### Pressure as a control on the density of Rh (fcc)

Which pressure gives Rh (fcc) a density of 12.810 g/cm³, within 0.020 g/cm³, is the question here, and calculations with MEAM in LAMMPS 22 Jul 2025 settle it. Runs are available at 0, 2, 4, 6 and 8 GPa and at no other settings.

The search starts at 6 GPa, where the result is 12.723 g/cm³.

The value so far is too low. Since pressure raises the density, the search moves to 8 GPa, which gives 12.807 g/cm³. This is within the tolerance of the target value, so the search ends.